Out of 17 crystals that contain niobium, we look for one with a mean nearest-neighbour distance of 2.029 Å, within 0.030 Å, and compute the mean nearest-neighbour distance one candidate at a time with mBEEF in VASP 6.6.1.

The table gives the mean atomic mass of each candidate, which we know from the start:

```
candidate          mean atomic mass (u)
NbMo3 (Immm)                       95.2
KNaNb2O6 (R3m)                     34.4
Nb6AlPb (Pm-3)                     99.0
TaNbW2 (Heusler)                  160.4
Nb5Si3 (P6_3/mcm)                  68.6
Ta3Nb2 (I4/mmm)                   145.7
TiNbSi (P-62m)                     56.3
KNbO3 (R3m)                        36.0
NbWMo2 (P4/mmm)                   117.2
NbAs (I4_1md)                      83.9
TaNbGa2O8 (P2)                     45.1
TiNbWC3 (P3m1)                     60.1
NbN (WC type)                      53.5
Nb4VC2N3 (P-6m2)                   48.9
HfNbWC3 (P3m1)                     81.9
NbRe (Cmmm)                       139.6
NbCo2Ru (P4/mmm)                   78.0
```

For crystals that contain niobium, earlier results tell us something useful: when the mean atomic mass is higher, the mean nearest-neighbour distance is mostly larger too. So we let the mean atomic mass steer the search.

We try NbWMo2 first and find 2.740 Å.

Since we're above the target, we try KNaNb2O6, with its lower mean atomic mass of 34.4 u. It gives 2.006 Å.

That matches what we want, so this crystal is our answer.